This search covers 13 crystals that contain tungsten. The goal is a maximum atomic spin moment of 2.3 μB within 0.1 μB, and we calculate candidates one at a time using PBE in VASP. From earlier calculations, the density of states near the Fermi level is already known for every candidate:

| candidate | structure | DOS within 0.2 eV of the Fermi level (states/eV per atom) |
|---|---|---|
| MnWO4 | Cmmm | 0.28 |
| TiNiCuW | F-43m | 1.31 |
| CoWGe | P-62m | 1.02 |
| NbCo3Rh3W | P-4m2 | 0.82 |
| TaCoW | P3m1 | 1.17 |
| MnW3 | R-3m | 0.81 |
| VW3Si5 | Imm2 | 0.48 |
| Co2RhW | P4/mmm | 0.62 |
| Sr2CoWS6 | Fm-3m | 0.47 |
| CrWCN | R3m | 0.26 |
| VWO5 | Amm2 | 0.31 |
| TiCoRuW | P4mm | 0.75 |
| CrCuWS4 | P2/m | 0.33 |

Earlier results for crystals that contain tungsten show that those with a higher density of states near the Fermi level mostly have a smaller maximum atomic spin moment, which helps choose where to look next. We start with Sr2CoWS6, which gives a maximum atomic spin moment of 1.2 μB. That is too low, so a crystal with a lower density of states near the Fermi level is next: MnWO4, whose density of states near the Fermi level is 0.28 states/eV per atom. It gives 3.9 μB. Following a straight line through the two latest results, we aim for a density of states near the Fermi level of about 0.39 states/eV per atom. That points to CrCuWS4 (0.33 states/eV per atom), which gives 2.3 μB. This is the crystal we were looking for, so the search stops here.